Which share of Se replaced by Te gives the wanted mean nearest-neighbour distance for Pt2SnSe4S2 (single layer)

For Pt2SnSe4S2 (single layer), I need the share of Se replaced by Te that brings the mean nearest-neighbour distance to 2.507 Å, within 0.004 Å. The runs use MACE-MPA-0+D3(BJ) in MACE 0.3.16. I have no settings other than 0, 25, 50, 75 and 100 % to work with.

Starting point 25 %. Result: 2.485 Å. Too low. One run does not show which way to go, so I try 75 %. It gives 2.523 Å. Drawing a straight line through the last two results, I expect the target at about 54 %. At 50 %, the nearest setting, the result is 2.507 Å. This result is within the tolerance, so no further runs are needed.